How to search crystals of space group Pm for a target minimum direct gap

Our goal is a crystal with a minimum direct gap of 2.5 eV, within 0.1 eV, chosen from 10 crystals of space group Pm. The calculations use PBEsol in SIESTA, and we run them for one candidate at a time. Before we begin, it helps to look at the formation energy of each candidate. The values come from earlier calculations and are shown below.

| candidate | formation energy (eV/atom) |
|---|---|
| AlGa3SbAs3 | −0.282 |
| Si5Ge3 | 0.013 |
| WSiO5 | −2.223 |
| MgZn2CdS4 | −0.981 |
| TaNbSb2O10 | −1.890 |
| Pb2SeSO6 | −1.234 |
| Ti3Si3N8 | −1.460 |
| Zn8Te3Se3S2 | −0.508 |
| La2LuAlO6 | −3.378 |
| KNaH2O2 | −1.409 |

Earlier calculations on crystals of space group Pm show a trend that guides our choice: crystals of this kind with a higher formation energy mostly have a smaller minimum direct gap.

1. We start with Pb2SeSO6, whose minimum direct gap comes out as 2.8 eV.
2. To bring the value down, a crystal with a higher formation energy is needed. Zn8Te3Se3S2, with a formation energy of −0.508 eV/atom, gives 0.8 eV.
3. If we draw a straight line through the last two results, it reaches the target at a formation energy of roughly −1.125 eV/atom. The closest remaining candidate is MgZn2CdS4 (−0.981 eV/atom), which gives 2.1 eV.

Here the search stops without a result. If we follow the rule that guided it and look at the values gathered so far, the formation energy we are after should be between −1.234 eV/atom and −0.981 eV/atom. No untried candidate sits inside those bounds. Of all the crystals we computed in three runs, Pb2SeSO6 came closest, with a value of 2.8 eV.